## Tuning the in-plane stress of Tl3Br2Cl (P-6m2) by biaxial strain in the (0001) plane

This page records a search for the biaxial strain in the (0001) plane that brings the in-plane stress of Tl3Br2Cl (P-6m2) to 0.287 GPa (tolerance 0.050 GPa), using PET-MAD-S 1.6 as implemented in UPET. Calculations are available only at -2.4, -1.2, +1.2 and +2.4 %.

Starting at +2.4 %, the calculation returns 0.514 GPa.
So far the value is too high. It is known that more stretching needs more tensile stress. The search therefore continues with +1.2 %, and the result is 0.266 GPa.
The result is within the tolerance, so no further runs are needed. The search required two runs in total.
By interpolation between the calculated points, the value 0.287 GPa corresponds to approximately +1.30 %.